### Screening of crystals that contain oxygen for density

Calculations with MS0 in VASP 6.6.1, made for one candidate at a time, are used to identify which of 16 crystals that contain oxygen has a density of 6.8 g/cm³, within 0.2 g/cm³.

The mean atomic mass is already known for every candidate and is listed below.

\begin{tabular}{lr}
\hline
candidate & mean atomic mass (u) \\
\hline
KNbO3 (R3m) & 36.0 \\
ZrHfO4 (I4\_1/a) & 55.6 \\
K2TaNbO6 (R3m) & 44.8 \\
Hf2N2O (I4/mmm) & 80.2 \\
Mg2HfTiO6 (R3) & 37.1 \\
Ba2SiGeO6 (Fm-3m) & 47.1 \\
MgSc3O (Pm-3m) & 35.0 \\
MgHfO3 (R-3) & 50.2 \\
Ca2SiGeO6 (Fm-3m) & 27.7 \\
ScGaO3 (R-3c) & 32.5 \\
HfO2 (P4\_2/nmc) & 70.2 \\
BaTaNO2 (P4mm) & 72.9 \\
LiScO2 (P6\_3/mmc) & 21.0 \\
Ca3MgO (Pm-3m) & 32.1 \\
Ba3MgO (Pm-3m) & 90.5 \\
HfGeN2O (I4mm) & 59.0 \\
\hline
\end{tabular}

For crystals that contain oxygen, earlier results indicate that the density is mostly higher where the mean atomic mass is higher. This trend guides the choice.

The search starts with MgSc3O, whose density is found to be 3.2 g/cm³.

Since the result falls short of the target, the next candidate is HfO2, with a higher mean atomic mass of 70.2 u. Its result is 10.6 g/cm³.

The last two results, on a straight line, point to a mean atomic mass near 52.1 u. Among the candidates not yet calculated, MgHfO3 (50.2 u) lies nearest and gives 7.3 g/cm³.

From a straight line through the two latest points, a mean atomic mass of about 47.2 u is expected to meet the target. Next comes Ba2SiGeO6, whose mean atomic mass of 47.1 u is the closest available, with a result of 6.8 g/cm³.

Since its value falls within the tolerance, this crystal is the one sought.